The aim is to identify, among 12 crystals that contain oxygen, one with an effective electron mass of 0.59 mₑ (within 0.03 mₑ), calculating candidates one after another with MS2 in VASP 6.6.1. All crystal structures were relaxed beforehand with PBE. From earlier calculations, the minimum direct gap is already known for every candidate. These values are collected below.

| candidate | minimum direct gap (eV) |
|---|---|
| GeSnO4 (F-43m) | 2.142 |
| ZrHf3O8 (P-4m2) | 4.623 |
| HfTiPb2O6 (Pmm2) | 2.618 |
| Ge2CSO (Cc) | 1.954 |
| Ba2As2O5 (P2_1/c) | 3.311 |
| MgZn2CdO4 (Amm2) | 0.762 |
| TiGeO4 (Pmn2_1) | 1.937 |
| Mg5HgO6 (P2/m) | 1.649 |
| TiSnPb2O6 (Amm2) | 2.154 |
| LaAl2BiO6 (I-42m) | 2.651 |
| TaNbO5 (Pmn2_1) | 3.064 |
| Ba2Bi2O5 (P2_1/c) | 2.140 |

In earlier results for crystals that contain oxygen, a larger minimum direct gap usually came with a larger effective electron mass. Candidates were selected with this in mind. The first candidate is Ge2CSO, with a calculated effective electron mass of 0.35 mₑ. Since the value is below the target, the next choice is LaAl2BiO6, whose minimum direct gap is larger at 2.651 eV. The result is 0.30 mₑ. Contrary to the rule of thumb, the value for LaAl2BiO6 lies further from the target, which indicates that the minimum direct gap alone does not decide the outcome. Since the value is below the target, the next choice is TaNbO5, whose minimum direct gap is larger at 3.064 eV. The result is 0.60 mₑ. Because this result lies within the tolerance, this crystal is the one sought, identified after three runs.